Which of 11 crystals that contain magnesium has an effective electron mass of 0.195 mₑ, within 0.010 mₑ? We answer this one candidate at a time. Each calculation uses PBE in ABINIT. The table gives the minimum direct gap for each candidate. These values come from earlier calculations.

```
candidate          minimum direct gap (eV)
MgSe (P6_3mc)                         2.55
Mg3ZnSe4 (Cm)                         2.00
MgSnO3 (R-3)                          2.80
MgPbSeS (R3m)                         1.15
Mg2TiSiO6 (R3)                        3.47
CaMgZnN2 (P2/c)                       1.28
Mg2Te3C2O3 (C2)                       1.22
Mg4SiSnO8 (F-43m)                     3.07
Mg2AsI (R3m)                          0.74
CaMgSi2O6 (R-3)                       5.19
MgAl2C2 (P-3m1)                       2.97
```

Among crystals that contain magnesium, a larger minimum direct gap mostly goes with a larger effective electron mass. Earlier results show this. We use it to pick the next candidate.

1. We start with Mg3ZnSe4. The result is 0.169 mₑ.
2. Too low. The next candidate needs a larger minimum direct gap. We take MgSe, at 2.55 eV. The result is 0.194 mₑ.

This crystal fits. The search is complete after two runs.